The question is which of 11 crystals of space group Cc that contain sulfur reaches a band gap of 0.65 eV, within 0.09 eV. I compute the candidates one by one with PBE in Quantum ESPRESSO.

The mean nearest-neighbour distance of each candidate is known from earlier calculations and is listed below.

```
candidate  mean nearest-neighbour distance (Å)
BaSeS                                     2.60
Hg4GeS6                                   2.41
Ga2S3                                     2.27
Cd3Se2S                                   2.61
NaHgAsS3                                  2.41
InHgAsS3                                  2.43
BaLiB3S6                                  1.99
SrLiB3S6                                  1.98
AgHgAsS3                                  2.37
Al2S3                                     2.24
In2S3                                     2.47
```

For crystals of space group Cc that contain sulfur, a larger mean nearest-neighbour distance has mostly gone with a smaller band gap in earlier results, and this guided my choice.

For Ga2S3, the first candidate, I get 1.67 eV. That is too high, so I take a crystal with a larger mean nearest-neighbour distance next: In2S3, with 2.47 Å. It gives 1.01 eV. From a straight line through the last two points, the target should lie at a mean nearest-neighbour distance of about 2.58 Å. Among the remaining crystals, BaSeS at 2.60 Å is closest. It gives 1.07 eV. The result for BaSeS moved away from the target, against the rule of thumb, so the mean nearest-neighbour distance is not all that counts. I continue the search. Since the value is above the target, I choose Cd3Se2S, whose mean nearest-neighbour distance is larger at 2.61 Å. Its result is 0.61 eV. So this crystal is the one I was looking for, found after four runs.